Finding the biaxial strain in the (111) plane at which Mg2OsH6 (Fm-3m) reaches a target band gap

At which biaxial strain in the (111) plane does the band gap of Mg2OsH6 (Fm-3m) come to 4.643 eV, within 0.006 eV? This was determined from HSE06@PBE calculations in GPAW 26.7.0. Each structure had been relaxed with PBEsol before the present calculations. Only the settings -1.5, 0, +1.5 and +3 % are accessible in the present set of runs.

The first run, at 0 %, gives 4.622 eV. To establish a direction after this too-low value, we calculated at −1.5 %, obtaining 4.640 eV. This lies within the tolerance, and the search for 4.643 eV ended after two runs.